### Biaxial strain in the (001) plane needed for a given in-plane stress in SiO2 (Ima2)

Which biaxial strain in the (001) plane gives SiO2 (Ima2) an in-plane stress of 0.84 GPa, to within 0.20 GPa? PBEsol runs in VASP settle this. Runs are possible only at the following settings: -1.6, -0.8, +0.8 and +1.6 %.

A first run at −1.6 % yields −1.57 GPa. So far the value is too low, and more stretching needs more tensile stress. Hence the next run uses +0.8 %. Result: 0.93 GPa. The target 0.84 GPa is met within the tolerance, and the search ends.